Biaxial strain in the (001) plane needed for a given density in Mo2Se3S (Pmn2_1)

We search for the biaxial strain in the (001) plane that brings the density of Mo2Se3S (Pmn2_1) to 6.604 g/cm³. The tolerance is 0.010 g/cm³. All runs use r2SCAN+D3(BJ) in VASP. The runs are limited to -2.4, -1.6, -0.8 and 0 %.

The search begins with a run at −0.8 %, which gives 6.517 g/cm³.
So far the result is too low. Since stretching a crystal usually lowers its density, the next run uses −1.6 %. The result is 6.599 g/cm³.
This is close enough to the target of 6.604 g/cm³. The search is complete.